Among 11 crystals of space group P2 that contain oxygen, one with a formation energy of -3.09 eV/atom, within 0.06 eV/atom, was to be found. Candidates were calculated one at a time with SevenNet-0 in SevenNet 0.13.0. For each candidate, the mean atomic mass, which was known beforehand, is given in the following table.

```
candidate   mean atomic mass (u)
TiSiO4                        23
HfSiO4                        45
SiGe2SnO8                     35
ZrHfTiSiO8                    39
ZrHfTiGeO8                    43
Na6BiSbO8                     37
HfTi3O8                       38
Y2TaNbO8                      48
SiCO4                         17
SnSiO4                        35
HfSiGeSnO8                    44
```

Among crystals of space group P2 that contain oxygen, earlier results indicate that the formation energy is mostly lower where the mean atomic mass is higher. This served as a guide in the search.

The first calculation was done for Y2TaNbO8 and gave a formation energy of -3.21 eV/atom. Too low, so the search moved to a lower mean atomic mass, choosing HfSiO4 at 45 u. It gave -3.09 eV/atom. This lies within the tolerance, and the search was stopped after two runs, with this crystal as the result.